Target: density of In4SbAs3 (Cm) at 5.206 g/cm³ ± 0.009 g/cm³. Variable: biaxial strain in the (001) plane. Method PET-OMat-S, program UPET. Runs are available only at -1, 0, +1 and +2 %.

Initial setting 0 %, result 5.331 g/cm³.

Value so far is too high. Since stretching a crystal usually lowers its density, the next setting is +2 %, which gives 5.210 g/cm³. The result is close enough to 5.206 g/cm³. Search ends.